The aim is to find a crystal among 12 crystals that contain aluminium whose minimum direct gap is 2.0 eV, accurate to 0.1 eV. Candidates are run one at a time with r2SCAN in the unnamed plane-wave code. Earlier calculations provide the mean nearest-neighbour distance for every candidate, shown here.

```
candidate           mean nearest-neighbour distance (Å)
BaHfAl2O6 (R32)                                  1.9934
ScAlGaBiO6 (R3)                                  1.9782
Y2Al2InN5 (R3m)                                  2.2430
AlGaBN3 (P3m1)                                   1.7325
Al2In3N5 (I-4m2)                                 2.0348
LuAl2GaO6 (R3)                                   1.9234
LuAl2BiO6 (P4/mmm)                               2.0037
ScAlO3 (Cm)                                      1.8860
Al3Ga2As5 (I-4m2)                                2.4559
AlAs (Pa-3)                                      2.4089
Sc2AlN3 (Immm)                                   2.1290
AlSb2AsP2 (P3m1)                                 2.5054
```

The choice is guided by earlier results for crystals that contain aluminium, in which candidates with a larger mean nearest-neighbour distance mostly have a smaller minimum direct gap.

The first candidate is Al3Ga2As5, and its minimum direct gap comes out as 1.6 eV. This is below the target, so we move to a crystal with a smaller mean nearest-neighbour distance, namely AlAs (2.4089 Å), which gives 0.8 eV. Contrary to the rule of thumb, AlAs takes us further from the target. The mean nearest-neighbour distance evidently does not decide everything, and we carry on. Since the value is too low, a crystal with a smaller mean nearest-neighbour distance comes next. That is Y2Al2InN5, at 2.2430 Å, and it yields 1.7 eV. From a straight line through the last two results, the mean nearest-neighbour distance we want is about 2.1877 Å. The nearest remaining candidate is Sc2AlN3 (2.1290 Å), giving 2.0 eV. That matches the target of 2.0 eV, and the search stops after four runs.